This search looks for the pressure at which the density of MoB (I4_1/amd) comes to 8.818 g/cm³, to within 0.008 g/cm³. SCAN+rVV10 calculations, run in VASP. We can compute at 0, 2, 4 and 6 GPa, and at no setting in between.

At 0 GPa the result is 8.664 g/cm³. As pressure raises the density, a value that is too low calls for a step toward 4 GPa. That run gives 8.768 g/cm³. The last two runs put the target at about 5.9 GPa on a straight line. The closest setting, 6 GPa, gives 8.818 g/cm³. That meets the target of 8.818 g/cm³ within tolerance. Search closed after three runs.